For BaSrTi2O6 (Pmm2), we look for the strain along [001] under uniaxial stress at which the band gap comes to 2.158 eV, within 0.007 eV. Each run is a calculation with PBEsol in Quantum ESPRESSO. Calculations are available only at the following settings: 0, +0.8, +1.6 and +2.4 %.

At 0 %, the first calculation gives 2.018 eV. Since the first run already sat at one end of the range of settings and its value was too low, the remaining candidates all lie on one side of it. Of these, +0.8 % comes next, and it gives 2.053 eV. Since the last step helped but did not go far enough, the next run is at +1.6 %. It gives 2.111 eV. Taking the last two runs and joining them with a straight line, we expect the target at roughly +2.25 %. The closest available setting, +2.4 %, gives 2.162 eV. That is close enough to 2.158 eV, and the search stops after four runs.